### Finding the pressure that gives SiO2 (Fd-3m) the right minimum direct gap

This search looks for the pressure that brings the minimum direct gap of SiO2 (Fd-3m) to 5.86 eV, to within 0.01 eV, using MS2 in VASP. The crystal structures used here had previously been brought to equilibrium with PBE. Runs are available at 0, 1.5, 3 and 4.5 GPa and at no other settings.

The search begins at 0 GPa, where the result is 5.77 eV. Since the opening run was already at an extreme setting and fell short, the search could only move in one direction from there. It turned next to 1.5 GPa, which yields 5.80 eV. A straight line through the last two runs reaches the target at about 4.5 GPa. The nearest available setting is 4.5 GPa, which gives 5.86 eV. That is within the tolerance, so the search ends there, after three runs.